Target: a mean nearest-neighbour distance of 2.5510 Å for SrEuO2 (P2/m), within 0.0008 Å, to be reached by adjusting the strain along [001] under uniaxial stress. Runs use PBE in the unnamed plane-wave code. Calculations are available at 0, +1.2, +2.4 and +3.6 % and at no other settings.

Starting at 0 %: 2.5457 Å.

Next run: +1.2 %, chosen because the value is too low and stretching a crystal usually moves its atoms apart. It gives 2.5510 Å. This is within the tolerance, so the search ends.